This search runs through 14 crystals of space group Pc one at a time, calculating the formation energy with PBEsol in VASP, until one gives -0.70 eV/atom within 0.09 eV/atom. Earlier calculations give the volume per atom of each candidate:

| candidate | volume per atom (Å³) |
|---|---|
| Ag2HgSiO4 | 14.01 |
| Nb2AsPO8 | 12.97 |
| HfTiS4 | 17.90 |
| Cu3PS4 | 17.38 |
| HfGeO4 | 10.35 |
| WMoO4 | 10.99 |
| ZrWO4 | 10.94 |
| ZrHfSe4 | 22.50 |
| CaZrHg2S4 | 23.26 |
| AlGaAg2Te4 | 29.87 |
| AlGaInP3 | 21.87 |
| AlGaCu2Te4 | 26.86 |
| AlGaAg2O4 | 12.98 |
| BeAg2SiO4 | 11.08 |

Among crystals of space group Pc, a larger volume per atom has mostly gone with a higher formation energy in earlier results. The search uses this as a guide. First, AlGaAg2O4 is calculated. Result: -1.56 eV/atom. The result falls short of the target. Next comes Cu3PS4, whose volume per atom is larger at 17.38 Å³. Result: -0.20 eV/atom. Linear estimate from the last two results: a volume per atom of about 15.76 Å³. The closest remaining candidate is Ag2HgSiO4, at 14.01 Å³. Result: -1.12 eV/atom. Total: three runs. Expected volume per atom of the wanted crystal, from the data and the guiding rule: 14.01 Å³ to 17.38 Å³. No untried candidate lies within these bounds, so the search closes here. The closest result was that of Ag2HgSiO4, with -1.12 eV/atom.